# Finding the pressure that gives AlIn2Te2S2 (P3m1) a chosen lattice parameter a

To find the pressure for which the lattice parameter a of AlIn2Te2S2 (P3m1) is 4.0910 Å (within 0.0080 Å), I ran a series of PBE+D3(BJ) calculations in VASP. Only 0, 1.5, 3 and 4.5 GPa can be used as settings.

The first run, at 0 GPa, gives 4.2436 Å. I found the value to be too high. As pressure usually shortens the lattice parameters, the next setting to try was 3 GPa, and it gave 4.1282 Å. A straight line through the last two runs reaches the target at about 4.0 GPa. The nearest available setting is 4.5 GPa, which gives 4.0856 Å. This falls within the tolerance, which ends the search after three runs.

Below, each run mentioned in the text appears in the order in which I performed it.

| pressure (GPa) | a (Å) |
|---|---|
| 0 | 4.2436 |
| 3 | 4.1282 |
| 4.5 | 4.0856 |